The task here is to find the pressure that brings the minimum optical phonon frequency of H11C19 (P2_1/c) to 34.4 cm⁻¹, with a tolerance of 0.4 cm⁻¹. The answer comes from calculations with r2SCAN+D3(BJ) using the unnamed code. Calculations are available only at the following settings: 0, 0.5, 1 and 2 GPa.

Our starting point is 2 GPa, which gives 40.3 cm⁻¹. Since the first run already sat at one end of the range of settings and its value was too high, the remaining candidates all lie on one side of it. Of these, 1 GPa comes next, and it gives 36.9 cm⁻¹.

The change was in the right direction but not large enough. So we move further, to 0.5 GPa, which gives 34.3 cm⁻¹. That is close enough to 34.4 cm⁻¹, and the search stops after three runs.